## Search among crystals of space group R3c by density

Using SIESTA and LDA, the density of 14 crystals of space group R3c is calculated one candidate at a time until a value of 7.0 g/cm³ within 0.2 g/cm³ is found. For every candidate, the mean atomic mass is available in advance, as listed here.

\begin{tabular}{lr}
\hline
candidate & mean atomic mass (u) \\
\hline
ZrCdO3 & 50.33 \\
Zr3CN & 59.94 \\
ScCrO3 & 28.99 \\
TiCrO3 & 29.57 \\
NaNbO3 & 32.78 \\
Na3AsS3 & 34.30 \\
ScAlO3 & 23.99 \\
NaTaSe3 & 88.17 \\
NaBiO3 & 55.99 \\
AlBiO3 & 56.79 \\
LiNbO3 & 29.57 \\
CrSbO3 & 44.35 \\
CrBiO3 & 61.79 \\
TiAlO3 & 24.57 \\
\hline
\end{tabular}

The choice is guided by earlier results for crystals of space group R3c, in which a higher mean atomic mass mostly came with a higher density.

For NaNbO3, the first candidate, a density of 4.7 g/cm³ is obtained.

As the last value lies below the target, NaBiO3, with a higher mean atomic mass of 55.99 u, follows. It yields 7.1 g/cm³.

This result is close enough to 7.0 g/cm³, and the crystal is taken as the one sought. In total, two runs were made.